Among 12 crystals of space group Cmmm, the aim is one with a density of 6.332 g/cm³, within 0.300 g/cm³. Candidates are calculated one after another with PBEsol in VASP. The mean atomic mass of each candidate is already known and is listed below.

```
candidate   mean atomic mass (u)
BaPt3O6                     81.9
GaCuCl4                     45.8
ZrTiNi8As4                  64.9
YNi4Cu                      64.5
AlWS4                       56.5
Nb3Au                      118.9
TiSnS4                      49.1
Na3SbTe4                    87.6
Fe2CoRh                     68.4
TlFe2                      105.4
Ti8CN3                      36.4
ZrGe3Sn2O9                  46.0
```

Earlier results for crystals of space group Cmmm point to a rule that holds for most of them: a higher mean atomic mass goes with a higher density. The candidates were picked on that basis.

1. The search begins with TlFe2, whose density is 11.861 g/cm³.
2. Above the target. AlWS4 has a lower mean atomic mass, 56.5 u, and gives 5.048 g/cm³.
3. A straight line through the last two results puts the target at a mean atomic mass of about 65.7 u. Of those left, ZrTiNi8As4 comes nearest (64.9 u), and it gives 8.458 g/cm³.
4. The linear estimate from the last two results is a mean atomic mass of about 59.7 u. The closest remaining candidate is YNi4Cu, at 64.5 u, giving 8.093 g/cm³.

The search is finished without a match. Going by the results so far and the rule that guided the search, the mean atomic mass of the wanted crystal should lie between 56.5 u and 64.5 u, and none of the untried candidates lies in that range. The closest result was that of AlWS4, at 5.048 g/cm³. This took four runs in total.